## Target formation energy among crystals that contain titanium

The formation energy was to come to −0.75 eV/atom, within 0.06 eV/atom, for one of 12 crystals that contain titanium. The candidates were calculated singly with PBEsol in VASP.

Earlier calculations had already given the mean nearest-neighbour distance of every candidate. These values are listed below.

| candidate | mean nearest-neighbour distance (Å) |
|---|---|
| TiAl3C3 (P6_3/mmc) | 2.03 |
| Ti3Ta2Co4Cu (P4mm) | 2.56 |
| TiSiGe (C2/c) | 2.56 |
| Ti4Co3IrSb4 (P-43m) | 2.54 |
| Ti4Cr3N7 (C2/m) | 2.05 |
| TiNb2B6 (R-3m) | 1.97 |
| SrTiGaIr (F-43m) | 2.84 |
| TiTaNbN3 (P3m1) | 2.15 |
| TiNbSn2O6 (P4/mmm) | 2.12 |
| TiFe2BiO6 (R3) | 1.98 |
| Ti2Cu3 (I4/mmm) | 2.57 |
| Ti2VCN2 (C2/m) | 2.06 |

The choice was guided by earlier results for crystals that contain titanium, in which a larger mean nearest-neighbour distance mostly went with a higher formation energy.

1. The calculation for TiSiGe, taken first, gave −0.57 eV/atom.
2. Being too high, the result pointed to a smaller mean nearest-neighbour distance. TiTaNbN3 (2.15 Å) was calculated next and gave −1.43 eV/atom.
3. From the last two results, a linear estimate placed the target near a mean nearest-neighbour distance of 2.47 Å. The candidate closest to this, Ti4Co3IrSb4 with 2.54 Å, gave −0.73 eV/atom.

That result was within the tolerance, and the search among the crystals ended with this one.